**Target maximum zone-centre vibration frequency of AlN (wurtzite): search over the share of N replaced by P**

At which share of N replaced by P does AlN (wurtzite) reach a maximum zone-centre vibration frequency of 727 cm⁻¹, within 4 cm⁻¹? This is answered with PBEsol calculations in VASP 6.6.1. Only the settings 0, 16.7, 66.7, 83.3 and 100 % are available for calculation.

Starting at 16.7 %, the result is 719 cm⁻¹.

This value is too low. One run does not show which way to move, so a second run is made at 0 %. It gives 728 cm⁻¹. This is within the tolerance. The search is complete.